Calculations with PBE, run in CP2K 2026.2, are used to find the pressure at which HfO2 (P4_2/nmc) has a change in volume per atom of −1.3 % to within 0.2 %. Calculations are restricted to 2.5, 5, 7.5 and 10 GPa, with no values in between.

Starting at 7.5 GPa gives −3.8 %. The value is too low. With only one run the direction is unknown, so a second run follows at 2.5 GPa, giving −1.4 %. The result is close enough to the target, and no further runs are needed.